**Searching over pressure for a target lattice parameter a in Al2HgTe4 (I-4)**

I looked for the pressure at which Al2HgTe4 (I-4) has a lattice parameter a of 5.993 Å, allowing 0.010 Å either way, and used PBEsol in GPAW 26.7.0 for every run. Runs can be done at 0, 1, 2 and 4 GPa and at no other setting.

At 0 GPa, the first run gave 6.122 Å.

The value so far is too high. Since pressure usually shortens the lattice parameters, I moved to 2 GPa, which gave 5.995 Å. This run meets the target. The answer is 2 GPa, with 5.995 Å, found in two runs.